I ask at which strain along [100] under uniaxial stress the uniaxial stress of CuSnO2 (P4mm) reaches -2.80 GPa, within 0.40 GPa, and answer this with PBE+D3(BJ) calculations in VASP 6.6.1. Only the settings -3, -1.5, +1.5 and +3 % could be computed, so the answer has to be chosen from among them.

The initial run at +3 % gives a value of 3.10 GPa. At this point my result was too high. It is known that more stretching needs more tensile stress, so the next setting I chose was -1.5 %, and it yielded -1.99 GPa. I continue in the same direction to -3 %, as the previous step was too short. It gives -4.06 GPa. No setting met the target. The target of -2.80 GPa lies between the results for -3 % and -1.5 %, which are neighbouring settings, but neither result is within the tolerance. The closest is -1.5 %, with -1.99 GPa. A linear interpolation between the two suggests the target would be reached at about -2.1 %.